Tuning the volume per atom of ScGa3O6 (R3) through the strain along [11-20] under uniaxial stress

The task was to set the strain along [11-20] under uniaxial stress so that ScGa3O6 (R3) had a volume per atom of 10.554 Å³, within 0.006 Å³. Calculations with MACE-MPA-0 in MACE answered it. Runs were possible only at 0, +0.75, +1.5 and +2.25 %.

A first run at +0.75 % came out at 10.507 Å³. We had a value that was too low. The physics was clear: stretching a crystal usually gives it more volume. So +1.5 % came next. Its result was 10.535 Å³.

The linear estimate from the last two runs was about +2.01 %. The nearest setting we could use was +2.25 %. There the value was 10.565 Å³. The search ended without a match. +1.5 % and +2.25 % sat next to each other, and the target of 10.554 Å³ lay between their results. Both missed the tolerance. +2.25 % was closer and gave 10.565 Å³. Straight-line interpolation placed the target near +1.98 %.